### Screening crystals of space group R-3m for a target net spin moment per atom

Among 8 crystals of space group R-3m, one with a net spin moment per atom of 1.23 μB, within 0.05 μB, is sought. Calculations use PBEsol+SOC in VASP 6.6.1, one candidate per run. Geometries come from an earlier relaxation with PBEsol. The density of states near the Fermi level of each candidate is known from earlier calculations and is listed below.

| candidate | DOS within 0.2 eV of the Fermi level (states/eV per atom) |
|---|---|
| Ga2Fe4Co | 0.80 |
| Gd2C | 0.70 |
| NiAu | 1.30 |
| In2Fe4Co | 0.66 |
| CoPd | 1.09 |
| MnFe | 1.60 |
| CoAg | 1.15 |
| CoW | 1.12 |

Among crystals of space group R-3m, a higher density of states near the Fermi level has mostly gone with a smaller net spin moment per atom in earlier results. The search uses this to choose candidates. First run: CoAg, giving 0.85 μB. CoW follows, chosen for its lower density of states near the Fermi level of 1.12 states/eV per atom. Result: 0.21 μB. CoW does not follow the rule of thumb. Its result moved away from the target, so density of states near the Fermi level alone does not decide. Ga2Fe4Co follows, chosen for its lower density of states near the Fermi level of 0.80 states/eV per atom. Result: 1.23 μB. With this result inside the tolerance, this crystal is the answer. The search ends.